The aim is to find which of 10 films with (111) faces has a surface energy of 0.9 J/m², within 0.1 J/m². The surface energy is calculated for one candidate at a time with r2SCAN in GPAW. Values of the mean nearest-neighbour distance from earlier calculations are available for the candidates and are summarised below.

```
candidate,crystal structure,film,mean nearest-neighbour distance (Å)
Rh(111),fcc,8.8 Å,2.67
K2Te(111),antifluorite,9.5 Å,3.52
Al2Au(111),antifluorite,13.9 Å,2.58
Al(111),fcc,13.8 Å,2.82
Na2S(111),antifluorite,15.1 Å,2.81
Ba2Si(111),antifluorite,13.9 Å,3.48
Cu3Au(111),Cu3Au type,6.4 Å,2.59
InAg3(111),Cu3Au type,7.2 Å,2.94
Zr(111),fcc,10.3 Å,3.08
CaCl2(111),fluorite,11.5 Å,2.90
```

Earlier results for films with (111) faces show that those with a larger mean nearest-neighbour distance mostly have a lower surface energy. This was used to guide the choice.

InAg3(111) is calculated first. Its surface energy is 0.7 J/m².

The value is below the target, and Al(111), with a smaller mean nearest-neighbour distance of 2.82 Å, is tried next. It gives 0.9 J/m².

The result matches the target of 0.9 J/m², so this is the crystal sought. The search took two runs.